From a set of 11 films with (010) faces, a crystal with a minimum direct gap of 0.733 eV, within 0.080 eV, is to be found. For this, PBEsol calculations in the unnamed plane-wave code are carried out on one candidate after another.

The table below lists the mean nearest-neighbour distance of each candidate, as obtained in earlier calculations.

| candidate | crystal structure | film | mean nearest-neighbour distance (Å) |
|---|---|---|---|
| Pb3SeS2(010) | Immm | 9.0 Å | 2.8900 |
| BaSrZn2S2O2(010) | Amm2 | 5.8 Å | 2.1796 |
| RuAs2(010) | Pnnm | 12.3 Å | 2.4029 |
| Ga10Hg5Se6S4(010) | – | 9 Å, S at the surface | 2.4760 |
| Ba3MoO6(010) | C2/m | 6.0 Å | 2.1015 |
| Mg2CdSeS2(010) | Cmc2_1 | 3.6 Å | 2.4019 |
| Ga2HgSe2(010) | C2/m | 9.3 Å | 2.5373 |
| Ga4SbAsP2(010) | Cm | 4.0 Å | 2.3498 |
| ZrGeO4(010) | Cmmm | 16.7 Å | 1.9357 |
| AlGaIn2As4(010) | Cm | 10.4 Å | 2.4895 |
| Cd4Se3S(010) | Cm | 8.5 Å | 2.5361 |

For films with (010) faces, the minimum direct gap is mostly smaller where the mean nearest-neighbour distance is larger, according to earlier results. This relation informs the selection.

1. The first calculation concerns Ga4SbAsP2(010). Its minimum direct gap comes out at 1.692 eV.
2. Because the result lies above the target, the choice falls on a crystal with a larger mean nearest-neighbour distance, namely Ga2HgSe2(010) (2.5373 Å). The calculated value is 0.833 eV.
3. To bring the result down, a candidate with a larger mean nearest-neighbour distance is needed. The next calculation is for Pb3SeS2(010), with a mean nearest-neighbour distance of 2.8900 Å, and gives 0.787 eV.

This crystal is therefore the one sought, and the search ends here.